# Finding the pressure at which Zr2HfO6 (I4/mmm) reaches a target lattice parameter a

The question for Zr2HfO6 (I4/mmm) is this: at which pressure does its lattice parameter a come to 3.5553 Å, within 0.0030 Å? Calculations with MACE-MPA-0+D3(BJ) in MACE will tell us. Here the choice is limited: a run can be performed at 0, 3, 6 and 12 GPa, and at no other setting.

Our first run is made at 0 GPa and returns 3.6086 Å. So far the result is too high. Physics tells us that pressure usually shortens the lattice parameters, and following that hint we move to 3 GPa, where the value comes out at 3.5945 Å.

If we draw a straight line through the last two results, it meets the target at roughly 11.3 GPa. We therefore run at 12 GPa, the closest setting available, and obtain 3.5566 Å. That falls within the tolerance, so no further runs are needed, and the search is complete after three runs.